### Finding the thickness of a film with (0001) faces that gives W4Mo (R-3m) the wanted mean nearest-neighbour distance

For W4Mo (R-3m), we search for the thickness of a film with (0001) faces that gives a mean nearest-neighbour distance of 2.696 Å within 0.006 Å, calculating each setting with MACE-MPA-0 in MACE. Keep in mind that calculations are available only at 4.5, 9.1, 13.6 and 18.2 Å, so the answer has to be one of these settings.

At 9.1 Å, the first calculation yields 2.645 Å. Too low. To learn which direction helps, we make a second run at 13.6 Å and obtain 2.680 Å.

We moved in the right direction but fell short, so the next run is at 18.2 Å, further on. It gives 2.695 Å. That is within the tolerance, which ends the search after three runs.